At which isotropic strain does Cu2ZnSnS4 (I-4) have a width of the top valence band of 1.31 eV? Tolerance 0.01 eV. Runs use LDA in the unnamed plane-wave code. Settings are limited to -3, -2.25, -1.5, -0.75 and 0 %. Other values cannot be run.

First calculation at 0 % gives 1.07 eV. The first run used the setting at one end of the range. Its value was too low. Only settings on one side are left, so −1.5 % is next. It gives 1.18 eV. From a straight line through the last two results: about −3.27 %. Nearest setting, −3 %, gives 1.31 eV. The result is within the tolerance. The search is finished after three runs.